For Mg2Cd3Te5 (I-4m2), the share of Cd replaced by Hg is varied until the lattice parameter c comes within 0.01 Å of 32.23 Å, with each setting calculated in the unnamed code at the PBEsol level. The available settings are limited to 0, 16.7, 66.7, 83.3 and 100 %, and no runs are possible at other values.

A first calculation at 66.7 % yields 32.18 Å. The result is too low, and one run does not show which way the setting should be changed. A second run is therefore made at 100 %, giving 32.15 Å. The last two runs are joined by a straight line, which meets the target at roughly 11 %. A run at 16.7 %, the nearest available setting, yields 32.23 Å. This is within the tolerance around the target of 32.23 Å, and the search is ended after three runs.